## The biaxial strain in its plane that gives PbSeO3 (single layer) a chosen electron affinity

The task is to find a biaxial strain in its plane for PbSeO3 (single layer). At that biaxial strain in its plane, the electron affinity should be 2.19 eV, within 0.01 eV. Calculations with r2SCAN+SOC in the unnamed code answer this. The settings at which a calculation may be performed are restricted to -1.5, 0, +1.5 and +3 %.

Start at 0 %. The result is 2.27 eV. Too high so far. One point cannot show the trend. The next run is at +1.5 %, and it gives 2.37 eV.

A straight line through the last two runs reaches the target at about -1.2 %. The nearest available setting is -1.5 %. It gives 2.19 eV. The value is close enough to the target. No further runs are needed.